The task is to find, among 12 crystals that contain indium, a crystal with a maximum zone-centre phonon frequency without LO shift of 289 cm⁻¹, give or take 10 cm⁻¹. We compute the candidates one by one with PET-OMat-S+D3(BJ) in UPET 0.3.1. Here is the bulk modulus of each candidate, taken from earlier calculations.

| candidate | bulk modulus (GPa) |
|---|---|
| AlIn4As5 (I-4m2) | 56.74 |
| Sc6AlInN8 (C2/m) | 205.19 |
| InSe (P6_3/mmc) | 27.77 |
| Sc2AlIn2N5 (Cm) | 196.47 |
| In5As4P (Cm) | 55.55 |
| YSc3InN5 (I4mm) | 183.67 |
| Ga7InTe3Se5 (P3m1) | 28.39 |
| InS (P6_3/mmc) | 31.00 |
| InBSbP (R3m) | 71.74 |
| Y3Sc2InN6 (P2/m) | 171.98 |
| GaIn4AsP4 (Cm) | 64.42 |
| Sc4InN5 (C2/m) | 198.69 |

Earlier results show a trend for crystals that contain indium. A higher bulk modulus usually comes with a higher maximum zone-centre phonon frequency without LO shift. We choose candidates with this in mind. For In5As4P, the first candidate, the maximum zone-centre phonon frequency without LO shift is 305 cm⁻¹. This is too high, so we pick a crystal with a lower bulk modulus: InS, at 31.00 GPa. It gives 296 cm⁻¹. This is the crystal we wanted. We stop here.